We look for a band gap of 5.0 eV, to within 0.2 eV, among 17 crystals of space group I4_1/amd that contain oxygen, calculating the candidates one by one with r2SCAN in GPAW. The following table summarises what earlier calculations tell us about the formation energy of each candidate.

```
candidate,formation energy (eV/atom)
MgCuO2,-1.757
SrCu2O2,-1.499
CsReO4,-2.066
YVO4,-3.284
BaAg2O2,-1.248
BiO2,-0.972
TiO2,-3.304
BiVO4,-2.086
SbO2,-1.182
CaCu2O2,-1.511
LuVO4,-3.226
CaCrO4,-2.504
Cu2PbO2,-0.672
BaAu2O2,-1.216
HfO2,-3.761
ZrO2,-3.723
LuNbO4,-3.330
```

To choose the next candidate, we rely on a trend seen in earlier results for crystals of space group I4_1/amd that contain oxygen: a higher formation energy mostly comes with a smaller band gap.

Our first choice is ZrO2. Its band gap is 4.5 eV.

The value is too low. HfO2 has a lower formation energy, namely -3.761 eV/atom, so it comes next, giving 5.0 eV.

This crystal meets the target of 5.0 eV within the tolerance, which ends the search after two runs.